Calculations with PBE in the unnamed plane-wave code are used to locate the strain along [100] under uniaxial stress at which the uniaxial stress of WP (Pnma) reaches -2.475 GPa to within 0.200 GPa. Runs are limited to -1, -0.5, +0.5 and +1 %, and no intermediate settings are available.

The first run, at +0.5 %, gives 1.140 GPa. So far the value is too high. It is known that more stretching needs more tensile stress. The search therefore moves to -1 %, which gives -2.479 GPa. The result is within the tolerance of the target value, so no further runs are needed.